The band gap of Si2GeO6 (C2) should come to 6.34 eV, give or take 0.01 eV. We vary the biaxial strain in the (001) plane and compute the band gap with HSEsol in VASP. The relaxed structures come from PBEsol. We can only run the calculations at 0, +1, +2 and +3 %.

First run: 0 %, giving 6.41 eV. The first run used an end setting and gave a value that was too high. Only settings on one side remain. The next is +1 %, which gives 6.38 eV. The linear estimate is about +2.3 %. We use +2 %, the nearest setting, and obtain 6.34 eV. This lies within the tolerance of the target. The search took three runs.